## How the strain along [111] under uniaxial stress was adjusted to set the band gap of Si3SnC4 (P-43m)

For Si3SnC4 (P-43m), we looked for the strain along [111] under uniaxial stress at which the band gap was 2.36 eV, give or take 0.01 eV. We ran HSE06@PBE in GPAW at one setting after another. We did not relax the structures in this step. They had already been relaxed with LDA. We restricted ourselves to -3.6, -2.4, -1.2 and 0 %, because no calculations could be carried out at any other setting.

The first run, at 0 %, gave 2.48 eV.

We had started at one end of the range, and the result there was already too high. Because no setting lay further out on that side, the search could only continue in the other direction. The next run used −2.4 % and returned 2.36 eV.

Since this was close enough to the target of 2.36 eV, no further runs were needed.